For TiTaMo4 (P2/m), we vary the biaxial strain in the (001) plane until the volume per atom matches 16.16 Å³ to within 0.03 Å³, calculated with EAM in LAMMPS 22 Jul 2025. Calculations are available only at -1.5, -0.75, 0, +0.75 and +1.5 %.

Starting from +1.5 %, the calculation gives 16.59 Å³. The value obtained so far is too high. It is known that stretching a crystal usually gives it more volume, so the search moves to 0 % and obtains 16.30 Å³.

Linear estimation from the two latest runs gives about -0.72 %. The nearest available setting is -0.75 %, which returns 16.16 Å³. The result is close enough to the target of 16.16 Å³, so no further runs are needed.